Calculations with PBE+D3(BJ) in VASP 6.6.1 are used to locate the biaxial strain in the (0001) plane at which the volume per atom of WMoSeS3 (P3m1) reaches 18.408 Å³ to within 0.050 Å³. Runs are limited to -1.6, -0.8, 0, +0.8 and +1.6 %, and no intermediate settings are available.

Starting at 0 %, we obtain 17.910 Å³.

So far the value is too low. It is known that stretching a crystal usually gives it more volume. The search therefore moves to +1.6 %, which gives 18.388 Å³.

This agrees with the target of 18.408 Å³ within the tolerance, and the search ends after two runs.